We searched for the biaxial strain in the (001) plane that brought the density of TaNbO5 (Pm) to 6.244 g/cm³, to within 0.010 g/cm³, using PBEsol calculations in the unnamed plane-wave code. Only a fixed set of settings was available for the simulations: -1.6, -0.8, 0, +0.8 and +1.6 %.

The initial run was made at 0 % and gave 6.103 g/cm³.

The value so far was too low. Since stretching a crystal usually lowers its density, the next run used -1.6 %, which gave 6.238 g/cm³. The search stopped at -1.6 %, where the value of 6.238 g/cm³ met the target. It had taken two runs.